This section follows a search for the biaxial strain in the (001) plane that brings the volume per atom of Zr3HfO8 (Amm2) to 11.312 Å³, with a tolerance of 0.030 Å³, based on MACE-MPA-0+D3(BJ) runs in MACE 0.3.16. Runs are available at -1.5, -0.75, 0, +0.75 and +1.5 % and at no other settings, which means the setting in question can only be one of these.

Starting at +1.5 %, the calculation gives 11.695 Å³.

It is known that stretching a crystal usually gives it more volume. With the current value too high, this pointed the search toward +0.75 %, and the run there gave 11.558 Å³.

Drawing a straight line through the two most recent points puts the target at roughly -0.60 %, and the run at -0.75 %, the nearest available setting, yields 11.296 Å³.

That is close enough to 11.312 Å³ to fall within the tolerance, and no further runs were needed.

Taken together, the runs described above are summarized below in the order of their execution.

```
strain (%)  volume per atom (Å³)
1.5                       11.695
0.75                      11.558
-0.75                     11.296
```